Which pressure gives LaClO (P4/nmm) a density of 5.740 g/cm³, allowing 0.010 g/cm³? The answer comes from calculations with PBEsol+D3, run in SIESTA. Runs can only be done at 0, 1.5, 3 and 4.5 GPa. Nothing in between is available.

The search begins at 0 GPa, with a result of 5.643 g/cm³.

We know that pressure raises the density. With the value so far too low, the next setting to try is 1.5 GPa. It gives 5.740 g/cm³.

The target of 5.740 g/cm³ is met within the tolerance, and the search finishes after two runs.